The task is to find the biaxial strain in the (010) plane that brings the band gap of AlGaO3 (Cm) to 5.129 eV within 0.020 eV. I use HSE06@PBE in GPAW for each run. The geometries come from a prior relaxation with PBE. For the calculations, I am limited to -3, -2, -1 and 0 %.

I start at −1 %, which gives 4.895 eV. Too low. I need a second run to see which way to move, and at 0 % I obtain 4.758 eV. A linear estimate from the last two runs puts the target at about −2.7 %. I use the nearest setting, −3 %, and obtain 5.128 eV. This is within the tolerance, so the search ends here after three runs.

Here is the full list of runs, kept in the order I ran them.

```json
[
  {"strain (%)": -1, "band gap (eV)": 4.895},
  {"strain (%)": 0, "band gap (eV)": 4.758},
  {"strain (%)": -3, "band gap (eV)": 5.128}
]
```